The question here is at which biaxial strain in the (100) plane the mean nearest-neighbour distance of NiCuO2 (I4_122) reaches 1.8992 Å, within 0.0008 Å. I answer it with calculations using HSE06 in the unnamed code. The calculations can be set up at 0, +1, +2 and +3 %, and at no other settings.

First run: at 0 %, the value is 1.8894 Å.

The value so far is too low. Since stretching a crystal usually moves its atoms apart, the next run moves to +2 %, which gives 1.8989 Å.

This lies within the tolerance of the target, so the search ends here.